Finding the biaxial strain in the (100) plane that gives AuPdBi8 (C222) a chosen volume per atom

The volume per atom of AuPdBi8 (C222) is to be brought to 28.03 Å³, within 0.04 Å³, by choosing the biaxial strain in the (100) plane. PBEsol calculations in VASP 6.6.1 are used. Runs can be made at -3, -2, -1 and 0 % only.

The first run, at 0 %, gives 28.27 Å³.
So far the value was too high. The search moved to −2 % because stretching a crystal usually gives it more volume. This run gave 27.76 Å³.
By a linear estimate, the target lies at about −0.9 %. The run is made at −1 %, the nearest possible setting. It yields 28.02 Å³.
This is within the tolerance, and the search ended.